### Selecting from crystals that contain barium by shear modulus

Which of 11 crystals that contain barium has a shear modulus of 72 GPa within 3 GPa? The shear modulus is calculated with MACE-MPA-0 in MACE, one candidate at a time.

From earlier calculations, the candidates have the following mean nearest-neighbour distances.

```
candidate,structure,mean nearest-neighbour distance (Å)
Ba2ZrHfN4,P4mm,2.2678
Ba3GeO,Pm-3m,2.9218
BaSn2PbO6,Pmm2,2.2038
BaSrRhO4,I4mm,2.1926
Ba4TiNbSn2O12,I4/mmm,2.2188
BaSr2Nb3O9,P-3m1,2.2084
Ba2ZrRuO6,P4/mmm,2.2231
Ba2YCu5S6,C2/m,2.4506
Ba4NbInO8,C2/m,2.2483
BaLiP,P-62m,3.0073
BaSrTiNbO6,P4/nmm,2.1722
```

The choice uses the trend found earlier for crystals that contain barium: a larger mean nearest-neighbour distance mostly comes with a lower shear modulus.

1. The search begins with Ba2ZrHfN4, with a shear modulus of 37 GPa.
2. The value falls short of the target, so BaSrTiNbO6, with a smaller mean nearest-neighbour distance of 2.1722 Å, comes next and gives 89 GPa.
3. Linearly, the last two results point to a mean nearest-neighbour distance of about 2.2035 Å. Among the remaining candidates, BaSn2PbO6 (2.2038 Å) is closest. It gives 73 GPa.

It is thus the crystal sought, identified after three runs.